This search looked for a defect formation energy of 1.8 eV, within 0.1 eV, among 11 point defects in crystals that contain arsenic. The defect formation energy was computed candidate by candidate with PBEsol in the unnamed plane-wave code.

For reference, the candidates' outward shifts of the neighbours from earlier calculations were as follows.

```
candidate,crystal structure,defect,mean outward shift of neighbours (Å)
Nb2W2AsP3,Fmm2,"W-on-Nb antisite, cell of 24 atoms",-0.026
Cd2AsP3,C2,"As-on-Cd antisite, cell of 24 atoms",-0.010
CrAsP,C2/m,"P-on-As antisite, cell of 36 atoms",-0.027
PtSbAs,P2_13,"Sb-on-As antisite, cell of 48 atoms",0.091
Ga2AsP,Cm,"P vacancy, −0.75% biaxial strain in the (11-20) plane, cell of 35 atoms",-0.234
AlAs,rock salt,"As-on-Al antisite, cell of 54 atoms",0.024
Cu2AgAsS4,I-42m,"S-on-As antisite, cell of 40 atoms",0.021
Al2Ga4As5N,Pm,"As vacancy (site 2 of 5), cell of 23 atoms",-0.203
TaNb7As2P6,Cm,"As vacancy (next to 6 Nb), cell of 31 atoms",-0.023
Al5As2P3,I-4m2,"As vacancy, cell of 49 atoms",-0.317
Al5GaAs3N3,P3m1,"N vacancy (site 2 of 3), cell of 47 atoms",-0.097
```

Among point defects in crystals that contain arsenic, a larger outward shift of the neighbours had mostly gone with a lower defect formation energy in earlier results. The search used this as a guide, within point defects in crystals that contain arsenic only. Candidate 1, the P vacancy in Ga2AsP, gave a defect formation energy of 3.2 eV. Since the value exceeded the target, the N vacancy in Al5GaAs3N3 was chosen for its larger outward shift of the neighbours of -0.097 Å. Its result was 3.0 eV. Too high. A larger outward shift of the neighbours was sought, and the As-on-Al antisite in AlAs, at 0.024 Å, gave 1.3 eV. The last two results, joined by a straight line, pointed to an outward shift of the neighbours of about -0.012 Å. Among the remaining crystals, the As-on-Cd antisite in Cd2AsP3 was closest at -0.010 Å, giving 1.8 eV. With this result inside the tolerance, the crystal was identified and no further candidates were examined. The search used four runs.